The question addressed here is at which strain along the line at right angles to a shortest lattice vector under uniaxial stress the minimum direct gap of Cu2WS4 (single layer) comes to 1.846 eV within 0.009 eV. Calculations with PBEsol in CP2K 2026.2 provide the answer. Calculations are available only at the settings 0, +1, +2 and +4 %.

The first run, at 0 %, gives 2.023 eV. The value from the first run, made at the end of the available range, is too high. The search accordingly moves to the settings that remain on one side, beginning with +1 %, which gives 1.989 eV.

Continuing in the same direction, the next run at +2 % gives 1.948 eV. Following a straight line through the two latest results leads to about +4.5 %. The nearest setting, +4 %, produces 1.849 eV. This meets the target: at +4 %, the value is 1.849 eV. The search took four runs.